The aim is to find the biaxial strain in the (0001) plane for which Ga2TeSe (R3m) has a mean nearest-neighbour distance of 2.506 Å, to within 0.001 Å. Calculations with PBE+D3(BJ), carried out in VASP, serve this purpose. Results can be obtained at -1.5, -1, -0.5 and 0 %, and at no other settings.

A first calculation is carried out at -1.5 % and returns 2.503 Å. The result so far is too low. The relation that stretching a crystal usually moves its atoms apart determines the side on which the search continues, and the calculation at -1 % yields 2.506 Å. The target is thereby reached within the tolerance, and the search closes after two runs.